Take CrSb (NiAs type). Which biaxial strain in the (10-10) plane gives it a density of 6.79 g/cm³, to within 0.02 g/cm³? We'll find out by running PET-OMat-S in UPET 0.3.1. We can't pick any setting we like. We can run at 0, +1.2, +2.4 and +3.6 %, and only there.

At 0 %, the result is 7.03 g/cm³. That's our starting point. Our value is too high. Because stretching a crystal usually lowers its density, the next step is +2.4 %. It gives 6.85 g/cm³.

Put a straight line through those two points. The target sits at roughly +3.2 %. We run +3.6 %, the nearest setting, and get 6.75 g/cm³. So the search ends without a match. The target is 6.79 g/cm³. It sits between +2.4 % and +3.6 %. There is no setting between those two. The best we have is +3.6 %, which gives 6.75 g/cm³. A linear estimate puts the target at about +3.1 %.